# The effective hole mass across crystals of two elements: locating a target value

The target is an effective hole mass of 0.460 mₑ ± 0.070 mₑ. Among 11 crystals of two elements, candidates are calculated one by one using TPSS (VASP).

The minimum direct gap of the candidates, known from previous calculations, is listed below.

| candidate | structure | minimum direct gap (eV) |
|---|---|---|
| GaN | zinc blende | 1.6 |
| Cu2O | Pn-3m | 0.5 |
| CdSe | zinc blende | 0.7 |
| HfSe2 | Pca2_1 | 1.2 |
| GeO2 | Pbca | 2.2 |
| HfO2 | Pca2_1 | 4.7 |
| ZnO | wurtzite | 0.8 |
| InP | zinc blende | 0.6 |
| SnO2 | rutile | 1.0 |
| CdS | zinc blende | 1.2 |
| HfO2 | Pbca | 4.4 |

The selection is guided by earlier results for crystals of two elements: in these, minimum direct gap and effective hole mass mostly increase together.

The first calculation, for CdSe, yields 0.183 mₑ.

The result is too low. Next is a crystal with a larger minimum direct gap: SnO2, with 1.0 eV. It gives 1.408 mₑ.

A linear estimate in minimum direct gap gives about 0.8 eV. The best match left is ZnO (0.8 eV), with 0.419 mₑ.

ZnO meets the target with 0.419 mₑ (target 0.460 mₑ), after three runs.